Using PET-OMAD-S in UPET, we look for the pressure that brings the lattice parameter c of Sr2TiPbO6 (P4/mmm) to 4.0336 Å, allowing a tolerance of 0.0030 Å. It should be kept in mind that the calculations were restricted to 0, 2.5, 5 and 7.5 GPa.

The search opens with a run at 0 GPa, which gives 4.1007 Å.

The current value is too high, and the physics offers a clear guide here: pressure usually shortens the lattice parameters. Following this, the search turns to 5 GPa, where the value is 4.0550 Å.

A straight line through the last two runs reaches the target at about 7.3 GPa. The nearest available setting is 7.5 GPa, which gives 4.0346 Å.

That result is close enough to the target, so no further runs are needed. In total the search took three runs.